## A crystal with the chosen minimum direct gap among crystals of space group R3m that contain phosphorus

Of 10 crystals of space group R3m that contain phosphorus, I want the one whose minimum direct gap is 0.72 eV, within 0.06 eV. Calculations with r2SCAN in VASP are done for one candidate at a time. All structures had first been relaxed using PBE.

Each candidate's mean atomic mass is already available and appears in the table below.

| candidate | mean atomic mass (u) |
|---|---|
| AlIn4As4P | 81.7 |
| B2PN | 16.7 |
| Al4InAs2P3 | 46.6 |
| AlIn4As2P3 | 72.9 |
| Al4As3P | 45.5 |
| Al3Ga4As4P3 | 53.7 |
| LuAgPF | 83.2 |
| Al2Ga5As5P2 | 59.9 |
| AlSb4P5 | 66.9 |
| Ga5As4P | 67.9 |

The choice is guided by earlier results for crystals of space group R3m that contain phosphorus. In these, crystals with a higher mean atomic mass mostly have a smaller minimum direct gap. Al4InAs2P3 is calculated first and gives 2.20 eV. Too high, so I pick AlIn4As4P, whose mean atomic mass is higher at 81.7 u. Its result is 0.39 eV. The last two results, on a straight line, call for a mean atomic mass near 75.3 u. AlIn4As2P3 comes closest with 72.9 u and gives 0.70 eV. That matches the target of 0.72 eV, and the search stops after three runs.